Setting biaxial strain in the (110) plane so that Ga4SbAsP2 (I-4) has the wanted band gap

PBEsol calculations in VASP are used to find the biaxial strain in the (110) plane at which Ga4SbAsP2 (I-4) has a band gap of 0.472 eV, to within 0.010 eV. The available settings are -0.8, 0, +0.8 and +1.6 %, and no runs can be made at other values.

First run at 0 %: 0.685 eV. Above target. To find the direction, a second run at +0.8 %: 0.595 eV.

From a linear estimate, the target lies at about +1.89 %. Running the nearest setting, +1.6 %: 0.469 eV. That is near enough to 0.472 eV, so the search ends after three runs.